The goal is a mean nearest-neighbour distance of 2.4176 Å for TiVSnS6 (single layer), within 0.0006 Å, by adjusting the biaxial strain in its plane. The runs below were done with PET-OMat-S in UPET 0.3.1. Of all the settings one might want, only -2, -1, 0, +1 and +2 % can actually be computed.

A first run at 0 % comes out at 2.4150 Å.

So far the result is too low, and because stretching a crystal usually moves its atoms apart, the search moves to +2 %. That run gives 2.4196 Å.

Fitting a straight line to the last two runs gives roughly +1.1 %. Taking the nearest available setting, +1 %, the result is 2.4176 Å.

That counts as a match for the target, and the search is finished after three runs.